This search covers 10 films with (100) faces. The target electron affinity is 4.1 eV, with a tolerance of 0.1 eV. One candidate at a time is calculated with MS2, using VASP. The geometries come from an earlier relaxation with PBE, a separate method. For each candidate, earlier calculations provide the band gap. The table collects these values.

| candidate | crystal structure | film | band gap (eV) |
|---|---|---|---|
| Al2O3(100) | C2/m | 17.4 Å | 4.628 |
| GeSnO4(100) | P-42_1m | 9.3 Å | 1.800 |
| Si4GeSn(100) | Imm2 | 4.0 Å, H-capped | 1.967 |
| ZnSnO3(100) | C2/m | 10.4 Å | 1.745 |
| LiAg3Cl4(100) | C2/m | 12.8 Å | 2.018 |
| ZrTiO4(100) | I-4m2 | 5.9 Å | 2.891 |
| SiO2(100) | rutile | 6.4 Å | 4.975 |
| SnO2(100) | rutile | 12.1 Å | 1.637 |
| NaTaO3(100) | Cmcm | 10.8 Å | 3.613 |
| YTaO4(100) | I-4m2 | 8.0 Å | 3.716 |

For films with (100) faces, earlier results link band gap and electron affinity. When the band gap is larger, the electron affinity is mostly smaller. This guides the search.

1. Al2O3(100) is the first candidate. It gives an electron affinity of 2.4 eV.
2. This is below the target. A smaller band gap should help. ZrTiO4(100) has a band gap of 2.891 eV, and its result is 3.9 eV.
3. This result is too low. A crystal with a smaller band gap is tried next. That is LiAg3Cl4(100), with a band gap of 2.018 eV. It gives 4.2 eV.

This crystal meets the target within the tolerance. No further candidates are needed.